Here we're looking for the biaxial strain in the (0001) plane that gives Zr2CN (R-3m) a Fermi velocity of 8.077 ×10⁵ m/s, within 0.020 ×10⁵ m/s. The calculations are done with PBEsol in VASP 6.6.1. Keep in mind that the choices are 0, +1, +2 and +3 %. We can't do a run at any other setting.

The first run, at +1 %, gives 8.155 ×10⁵ m/s. The value is above the target, but one run doesn't tell us which way to move. At +2 % we get 8.032 ×10⁵ m/s. At this point there's nothing left to try: +1 % and +2 % are neighbours, 8.077 ×10⁵ m/s lies between their results, and both are outside the tolerance. The nearer one is +2 %, giving 8.032 ×10⁵ m/s. A linear estimate places the target at about +1.6 %.